We want the mean nearest-neighbour distance of Ga3InSb4 (R3m) at 2.670 Å, within 0.006 Å. Calculations with PBE in the unnamed code tell us which pressure achieves this. Here the calculation accepts only a few settings, namely 0, 2, 4 and 8 GPa.

We start with 4 GPa and obtain 2.641 Å. The last value is too low, and pressure usually brings the atoms closer together. So we step to 0 GPa, where the calculation returns 2.709 Å. A linear estimate from the last two runs points to about 2.3 GPa. We run at 2 GPa, the closest setting we have, and get 2.672 Å. That value lies close enough to the target, 2.670 Å, and we stop after three runs.